We want the strain along the line at right angles to a shortest lattice vector under uniaxial stress at which the mean nearest-neighbour distance of GaInSe3 (single layer) reaches 2.4898 Å, within 0.0004 Å. PET-MAD-S 1.6 calculations in UPET answer this. Only a fixed set of settings is available: -2, -1, 0, +1 and +2 %.

We begin with -1 %. This gives 2.4845 Å.

Our current result is too low. Because stretching a crystal usually moves its atoms apart, we choose 0 % next. That run gives 2.4899 Å.

This lies within the tolerance of the target, so the search ends.